Screening crystals that contain tin by density

The question is which of 10 crystals that contain tin has a density of 8.1 g/cm³, within 0.2 g/cm³. The density is calculated with LDA in GPAW 26.7.0, one candidate at a time. Below is the mean atomic mass of each candidate, which is already known.

```
candidate              mean atomic mass (u)
SiGe18Sn (Cm)                         72.71
BeSnAs2 (R3m)                         69.39
SiSn2Pb (R3m)                        118.18
Ge7Sn (P3m1)                          78.39
Mg2TiSnO6 (Pmm2)                      31.12
Si2Sn (P3m1)                          58.29
SnS2 (P6_3mc)                         60.94
SiSn (Imm2)                           73.40
TiPtSn (half-Heusler)                120.55
Si3GeSnC3 (Pm)                        38.95
```

Earlier results for crystals that contain tin point to a rule that holds for most of them: a higher mean atomic mass goes with a higher density. The candidates were picked on that basis.

1. For Ge7Sn, the first candidate, the result is 5.5 g/cm³.
2. Since the value is too low, the next choice is SiSn2Pb, whose mean atomic mass is higher at 118.18 u. The result is 6.3 g/cm³.
3. The result is below the target, so I took TiPtSn, with a higher mean atomic mass of 120.55 u. It gives 10.6 g/cm³.

No crystal was found. Given the results so far and the rule that set the order of the search, the window for the mean atomic mass is 118.18 u to 120.55 u. None of the remaining candidates lies in that window. The closest result: SiSn2Pb, with 6.3 g/cm³.